### Which of the crystals of space group C2/m that contain oxygen has the volume per atom we want

We look for a crystal with a volume per atom of 9.45 Å³, within 0.10 Å³, among 12 crystals of space group C2/m that contain oxygen, calculating one candidate after another with rigid-ion Morse in LAMMPS. What we do know beforehand is the mean atomic mass of every candidate, as follows.

| candidate | mean atomic mass (u) |
|---|---|
| Ti3GeO8 | 28.7 |
| Ti3SiO8 | 25.0 |
| Mg2Zn2SiSnO8 | 32.4 |
| Mg4ZrGeO8 | 27.8 |
| Mg2GeSn2O8 | 37.4 |
| Li2ZnGeO4 | 27.0 |
| GeSn3O8 | 46.4 |
| Si2GeSnO8 | 31.3 |
| Mg5ZnO6 | 23.6 |
| Sr2ZrSnO6 | 48.1 |
| Ti3SnO8 | 32.5 |
| SiGeO4 | 27.5 |

For crystals of space group C2/m that contain oxygen, past results indicate that the mean atomic mass and the volume per atom tend to rise together. A higher mean atomic mass therefore points to a larger volume per atom, which informs the next choice.

1. Beginning with Mg2Zn2SiSnO8, we obtain a volume per atom of 10.71 Å³.
2. The last result is too high. Going to a lower mean atomic mass means Ti3SiO8, with 25.0 u, and its result is 9.91 Å³.
3. Too high, so we turn to a lower mean atomic mass, choosing Mg5ZnO6 (23.6 u), which gives 9.45 Å³.

This is the crystal being sought, so the search ends here.